**Thickness of a film with (0001) faces required for a target density of states near the Fermi level in Rh3Si2 (P-3m1)**

At which thickness of a film with (0001) faces does Rh3Si2 (P-3m1) have a density of states near the Fermi level of 0.450 states/eV per atom, within 0.008 states/eV per atom? This is determined with PBEsol calculations in GPAW. The answer must come from runs at 5, 10.1, 15.1 and 20.2 Å, since these are the only settings that can be computed.

Starting at 10.1 Å gives 0.548 states/eV per atom.

The result exceeds the target. A second run at 15.1 Å, to find the direction, gives 0.452 states/eV per atom.

The target is met within the tolerance, which ends the search.